### Which of the crystals that contain cadmium reaches a given volume per atom

Among 10 crystals that contain cadmium, we look for one with a volume per atom of 12.8 Å³ within 0.7 Å³, calculating the volume per atom with PBEsol in the unnamed plane-wave code for one candidate at a time.

The mean atomic mass of each candidate is already known and appears in the following table.

| candidate | structure | mean atomic mass (u) |
|---|---|---|
| CdTe5 | Pmna | 125.1 |
| Cd3HgSe4 | P3m1 | 106.7 |
| Cd2Pb2Te3Se | P3m1 | 137.6 |
| Cd3Te2Se | C2 | 111.9 |
| CdCu2SnTeS3 | Cm | 72.7 |
| Cd4SeS3 | Pm | 78.1 |
| MgZn4Cd3O8 | Cm | 46.9 |
| Ba4CdO5 | I4/m | 74.2 |
| CdNi2O4 | I4_1/a | 42.0 |
| MgCd5S6 | Cm | 64.9 |

Earlier results establish a rule that holds for crystals that contain cadmium: the mean atomic mass and the volume per atom mostly rise together. This rule steers the search.

1. We begin with Cd2Pb2Te3Se, which gives 37.8 Å³.
2. This is too high, so we turn to a crystal with a lower mean atomic mass: CdNi2O4, with 42.0 u, which gives 10.8 Å³.
3. From a linear estimate through the last two results, the target lies at a mean atomic mass of about 49.1 u. The closest remaining crystal, MgZn4Cd3O8 (46.9 u), gives 13.2 Å³.

This crystal is the one the search looks for, so it ends here.